**A target minimum direct gap among crystals that contain bismuth**

Which of 12 crystals that contain bismuth has a minimum direct gap of 1.010 eV, within 0.100 eV? To find out, we calculate the minimum direct gap with r2SCAN in VASP 6.6.1 for one candidate after another. Earlier calculations provide the volume per atom for all candidates. They are collected here.

| candidate | structure | volume per atom (Å³) |
|---|---|---|
| CuBiCl4 | R-3m | 24.01 |
| Sr2CaBi2 | P-3m1 | 38.87 |
| BaTa2Bi2O9 | I4/mmm | 13.75 |
| ScAl2BiO6 | P-3m1 | 11.52 |
| GeBi2Te3Se | Imm2 | 33.43 |
| VFeBi | half-Heusler | 17.06 |
| Cs2AgBiBr6 | Fm-3m | 36.47 |
| KMgBiH6 | P3m1 | 16.08 |
| Ag3Bi2SbSe6 | P-3m1 | 24.45 |
| CaTa2Bi2O9 | I4/mmm | 13.32 |
| TiPbBi2O6 | R3 | 14.94 |
| LiHf2BiO6 | Fm-3m | 13.43 |

We rely on a trend seen in earlier results for crystals that contain bismuth. Those with a larger volume per atom mostly have a smaller minimum direct gap.

The search begins with CaTa2Bi2O9, and the result is 3.153 eV.

The value is too high, which points to a larger volume per atom. The next choice, GeBi2Te3Se at 33.43 Å³, yields 0.196 eV.

The value lies below the target. The next candidate, Ag3Bi2SbSe6, has a smaller volume per atom of 24.45 Å³ and yields 0.773 eV.

From a linear estimate based on the last two results, the target should lie at a volume per atom of roughly 20.76 Å³. We take CuBiCl4, whose volume per atom of 24.01 Å³ is nearest, and get 1.044 eV.

This is the crystal we were looking for, and the search ends here.